## Finding the share of Cd replaced by Mg at which Cd3Se2S (Cmc2_1) reaches a target lattice parameter a

We want a lattice parameter a of 12.617 Å for Cd3Se2S (Cmc2_1), within 0.010 Å. The setting to change is the share of Cd replaced by Mg. All runs are PBEsol calculations in VASP. We can only run the calculation at 0, 33.3, 66.7, 83.3 and 100 %. No other settings are available.

At 83.3 %, the first run gives 12.498 Å. This lies below the target. A second run at 66.7 % shows the direction. It gives 12.526 Å.

By a straight line through the last two runs, the target lies near 13 %. The nearest setting is 0 %. It yields 12.744 Å. We draw a straight line through the last two results. It meets the target near 39 %. We run at 33.3 %, the closest setting, and get 12.623 Å. This meets the target. The search is over after four runs.

All runs described above are listed here in order.

| share replaced (%) | a (Å) |
|---|---|
| 83.3 | 12.498 |
| 66.7 | 12.526 |
| 0 | 12.744 |
| 33.3 | 12.623 |